Question: at which biaxial strain in the (0001) plane does the minimum direct gap of AlGaO3 (R3c) reach 4.383 eV, within 0.010 eV? Calculations with PBEsol in FLEUR answer it. The geometries are those relaxed beforehand with LDA. Runs are possible only at -1, -0.5, 0, +0.5 and +1 %.

A run at 0 % opens the search with 4.255 eV. The value is too low. To learn which way it moves, we run at +0.5 % as well and obtain 4.189 eV. By a straight line through the two latest runs, the target falls at about -0.97 %. The closest setting, -1 %, yields 4.377 eV. With this result inside the tolerance, the search ends. It takes three runs in all.

All runs described above appear here in the order of their execution.

```
strain (%)  minimum direct gap (eV)
0                             4.255
0.5                           4.189
-1                            4.377
```